Calculations with PBEsol in VASP determine the pressure at which the entropy at 298 K of Mg2Ge (antifluorite) comes to 27.69 J/(K·mol of atoms), within 0.10 J/(K·mol of atoms). The accessible settings are limited to 0, 1.5, 3 and 4.5 GPa.

Starting at 4.5 GPa gives 27.44 J/(K·mol of atoms).

With the first run at an extreme setting giving too low a value, the search can continue on one side only. It continues with 1.5 GPa, which gives 28.80 J/(K·mol of atoms).

With the target between the results at 1.5 GPa and 4.5 GPa, the next run at 3 GPa gives 28.08 J/(K·mol of atoms).

The search ends without a match. Settings 3 GPa and 4.5 GPa are neighbours whose results bracket 27.69 J/(K·mol of atoms), yet both fall outside the tolerance. Closest is 4.5 GPa, at 27.44 J/(K·mol of atoms), and a straight line between the two results meets the target near 3.9 GPa.